# Selecting from crystals that contain hydrogen by density of states near the Fermi level

Among 10 crystals that contain hydrogen, we want one with a density of states near the Fermi level of 0.41 states/eV per atom, give or take 0.02 states/eV per atom. The calculations use PBEsol in GPAW 26.7.0 and treat one candidate per run. We did not relax the structures with the same method: that step was done with PBE. For every candidate, the mean atomic mass is known beforehand and given below.

| candidate | mean atomic mass (u) |
|---|---|
| TiH2 (fluorite) | 16.63 |
| CrH2 (fluorite) | 18.00 |
| Mn2HN (R-3m) | 31.22 |
| TiH2 (I4/mmm) | 16.63 |
| AuHF2 (P4/mmm) | 58.99 |
| LiHF2 (P4/mmm) | 11.49 |
| NiHI (P6_3/mmc) | 62.20 |
| ZrH (P4_2/mmc) | 46.12 |
| VMoH (Cm) | 49.30 |
| TlHF2 (P4/mmm) | 60.85 |

For crystals that contain hydrogen, earlier results suggest that the density of states near the Fermi level is mostly lower when the mean atomic mass is higher. The choice of candidates follows this trend.

Our first calculation, for TiH2 (fluorite), gives a density of states near the Fermi level of 0.58 states/eV per atom.

Since the value is too high, we pick Mn2HN, whose mean atomic mass is higher at 31.22 u. The calculation gives 0.48 states/eV per atom.

A straight line through the last two results puts the target at a mean atomic mass of about 41.43 u. Of the candidates left, ZrH comes nearest (46.12 u), and it gives 0.54 states/eV per atom.

Here the rule of thumb fails: the result for ZrH lies further from the target. The mean atomic mass is only part of the picture, and the search continues. Since the value is too high, we pick TlHF2, whose mean atomic mass is higher at 60.85 u. The calculation gives 0.09 states/eV per atom.

The linear estimate from the last two results is a mean atomic mass of about 50.38 u. We take VMoH, the nearest candidate left with 49.30 u, and obtain 0.41 states/eV per atom.

This is the crystal the search was looking for.